# Screening crystals of space group P-4m2 for a target value of the band gap

Using G0W0@PBE in ABINIT 10.8.3, the band gap is calculated for one candidate after another, in order to find which of 11 crystals of space group P-4m2 reaches 1.9 eV within 0.1 eV. All calculations use crystal structures that had previously been relaxed with PBE.

The table below lists the mean atomic mass of each candidate, which is already known.

| candidate | mean atomic mass (u) |
|---|---|
| AlBN2 | 16 |
| TaInN2F2 | 60 |
| Zn2SeS | 60 |
| ScTaO4 | 48 |
| LaNbO4 | 49 |
| Zn2TeS | 73 |
| MgZnS2 | 38 |
| Zn2TeSe | 84 |
| ScGaN2 | 36 |
| AlInP2 | 51 |
| Al2SbAs | 63 |

Among crystals of space group P-4m2, the band gap has in earlier results mostly fallen as the mean atomic mass rises, and the search is guided accordingly.

The first crystal calculated is Al2SbAs, with a result of 1.1 eV. Since the value is too low, a candidate with a lower mean atomic mass is chosen, namely LaNbO4 (49 u). The calculation gives 2.2 eV. The last two results suggest, by a linear estimate, a mean atomic mass of about 53 u. AlInP2 is closest among those left, at 51 u. It yields 2.3 eV. The value for AlInP2 departs from the target, contrary to expectation from the mean atomic mass. Other factors evidently play a part. The search proceeds. Since the value is too high, a candidate with a higher mean atomic mass is chosen, namely TaInN2F2 (60 u). The calculation gives 2.0 eV. As this agrees with the target value of 1.9 eV within the tolerance, this crystal is the one sought.